This page tracks a search for the biaxial strain in the (100) plane that brings the minimum direct gap of ZrP2S6 (Fdd2) to 3.259 eV within 0.005 eV, with each run done in GPAW at the HSE06@PBE level. Structure relaxation was done separately with PBEsol before the calculations shown here. Runs are only possible at the following settings: -2.4, -1.2, 0, +1.2 and +2.4 %.

At +2.4 %, the first calculation yields 3.194 eV.

The first run used the setting at the very end of the range, and its result came out too low. That leaves only the settings on one side of it, so the next run used 0 %, which gave 3.260 eV.

This lies within the tolerance of the target, so the search ends here, after two runs.

Between the runs, the value of 3.259 eV would be hit exactly at around +0.04 %.